### Adjusting strain along [0001] under uniaxial stress in GdGa3O6 (R3) until the volume per atom matches the target

I want to find the strain along [0001] under uniaxial stress at which the volume per atom of GdGa3O6 (R3) reaches 10.88 Å³, within 0.01 Å³, using PBEsol calculations in the unnamed plane-wave code. My runs have to be done at one of -2.4, -1.2, 0, +1.2 and +2.4 %.

I started at 0 % and got 10.73 Å³. Result is too low. From physics, stretching a crystal usually gives it more volume. Next I ran +2.4 %, and it gave 10.88 Å³. Good enough: the result is within tolerance, and I made two runs in total.